## Selecting a crystal from films that contain nitrogen by its ionisation energy

Which of 8 films that contain nitrogen has an ionisation energy of 4.69 eV, within 0.05 eV? I calculate the ionisation energy with PBE in Quantum ESPRESSO 7.5, one candidate at a time. For each candidate, the band gap from earlier calculations is:

```
candidate          crystal structure                   film  band gap (eV)
GaInAsN(11-20)                   R3m                  3.7 Å          1.242
In2PN(11-20)                    P3m1                  3.9 Å          1.501
ScAl2Ga3N6(10-10)               P31m                 14.6 Å          2.234
Li2CN2(100)                   I4/mmm                  5.6 Å          3.341
In2B2P3N(11-20)                    –  7 Å, N at the surface          0.806
Ti2N2O(010)                       Cc                 10.3 Å          1.659
MgHfN2(110)                    I-42d                  3.4 Å          1.195
Al2Ga2PN3(110)                  Fmm2                  4.8 Å          1.015
```

In earlier results for films that contain nitrogen, the ionisation energy was mostly higher when the band gap was larger. This guides the search. First I calculate ScAl2Ga3N6(10-10) and get 5.91 eV. That is too high, so I take a crystal with a smaller band gap next: Al2Ga2PN3(110), whose band gap is 1.015 eV. It gives 4.67 eV. This is the crystal I was looking for, so the search ends here.